Step by step: screening crystals that contain arsenic for their minimum direct gap

Which of 10 crystals that contain arsenic has a minimum direct gap of 1.18 eV, within 0.10 eV? We calculate the minimum direct gap with GLLB-SC in GPAW, one candidate at a time. The geometry of each crystal comes from an earlier relaxation with r2SCAN, a separate method. We already have the mean atomic mass for all the candidates, as listed here.

```
candidate,structure,mean atomic mass (u)
KAs4IO6,P6/mmm,46.81
Ga7BAs8,Pm,68.64
Al3SbAs2,Cm,58.76
B3AsO6,C2,20.33
B2AsP,P-4m2,31.88
Al2GaSbAs2,I-4m2,65.88
Al2Ga3As5,Imm2,63.77
K3Cu3As2,R-3m,57.22
Al2GaAs3,Imm2,58.08
GaAl3As4,P-43m,56.29
```

Among crystals that contain arsenic, earlier results show that the minimum direct gap is mostly smaller when the mean atomic mass is higher. This guides our choice of candidate.

First up is GaAl3As4, for which we obtain 2.05 eV. To bring the value down toward the target, we try Al2Ga3As5, with a higher mean atomic mass of 63.77 u. The result is 1.82 eV. Too high. The next candidate should have a higher mean atomic mass, so we take Ga7BAs8, at 68.64 u, and get 0.84 eV. A linear estimate from the last two results suggests a mean atomic mass of about 66.95 u. Among the crystals still left, Al2GaSbAs2 is nearest, at 65.88 u. Its result is 1.71 eV. The search is now finished, and it has not found the crystal we were after. From the rule behind the search and the values computed so far, the mean atomic mass should fall between 65.88 u and 68.64 u. Checking the remaining candidates shows that none of them is in this range. The nearest result came from Ga7BAs8, at 0.84 eV.